Pressure required for a target lattice parameter c in Sc2PCl (Fmmm)

Calculations with r2SCAN in VASP were used to find the pressure at which the lattice parameter c of Sc2PCl (Fmmm) came to 12.496 Å, to within 0.060 Å. Runs were available for 0, 3, 6 and 9 GPa, and only for these.

A first run was made at 9 GPa. It gave 11.340 Å. The result up to this point was too low, and pressure usually shortens the lattice parameters. The search accordingly moved to 6 GPa, where the value was 11.650 Å. A straight line through the last two runs reached the target at about −2.2 GPa. The nearest available setting was 0 GPa, which gave 12.455 Å. This was within the tolerance, and the search ended after three runs.

The runs described above are listed below in the order in which they were carried out.

| pressure (GPa) | c (Å) |
|---|---|
| 9 | 11.340 |
| 6 | 11.650 |
| 0 | 12.455 |